## Screening crystals that contain nitrogen for a wanted band gap

This search goes through 13 crystals that contain nitrogen to find one with a band gap of 4.133 eV, within 0.100 eV. The band gap is calculated for one candidate at a time, using RPBE in GPAW 26.7.0. We relaxed the structures with PBEsol first and then ran the calculations on them.

Here are the candidates with their known mean atomic mass:

```
candidate      structure  mean atomic mass (u)
Zr3Si3N8              R3                    34
GaAlN2              P3m1                    31
Zr7WN8             P-3m1                    58
AlGa2N3           P6_3mc                    35
AlBN2               P3m1                    16
YGa3N4              Pmmm                    44
CoPb2N2           I4/mmm                   100
ScGa3In2N6            Pm                    47
HfMo2N3            P-3m1                    69
HfMo2N3            P-6m2                    69
ScAl2In3N6          P31m                    44
FeN          zinc blende                    35
YAl2Ga4InN8           Cm                    41
```

The choice is guided by a trend seen in earlier results for crystals that contain nitrogen: the ones with a higher mean atomic mass mostly have a smaller band gap.

The first candidate is ScGa3In2N6, and its band gap comes out as 0.648 eV. That is too low. The next candidate, AlBN2, has a lower mean atomic mass (16 u) and gives 4.195 eV. So this crystal matches within the tolerance, and the search stops here.